# Tuning the density of Si4SnC5 (R3m) by biaxial strain in the (0001) plane

The aim was to find the biaxial strain in the (0001) plane at which the density of Si4SnC5 (R3m) reached 4.05 g/cm³, within 0.02 g/cm³. This was done with PBE calculations in VASP. Runs were possible at 0, +1.5, +3 and +4.5 % and at no intermediate or further settings.

The search began at 0 %, which gave 4.16 g/cm³.
The result up to this point had been too high. As stretching a crystal usually lowers its density, +3 % lay on the side that should correct this, and it gave 3.95 g/cm³.
A straight line through the last two runs reached the target at about +1.6 %. The nearest available setting was +1.5 %, which gave 4.06 g/cm³.
This was within the tolerance, and the search ended there.

The complete sequence of runs is summarised in the table that follows.

\begin{tabular}{lr}
\hline
strain (\%) & density (g/cm³) \\
\hline
0 & 4.16 \\
3 & 3.95 \\
1.5 & 4.06 \\
\hline
\end{tabular}